At what strain along [0001] under uniaxial stress does La2ScAlO6 (R-3) attain a density of 6.37 g/cm³, to within 0.01 g/cm³? Calculations with PBEsol in VASP 6.6.1 are used to answer this. Within this study, a crystal can be evaluated at -4.5, -3, -1.5 and 0 % only.

Starting at −3 %, one obtains 6.32 g/cm³. So far the value is too low. It is known that stretching a crystal usually lowers its density. The search therefore moves to −4.5 %, and the result is 6.37 g/cm³. The target of 6.37 g/cm³ is thereby met within the tolerance, and the search stops here.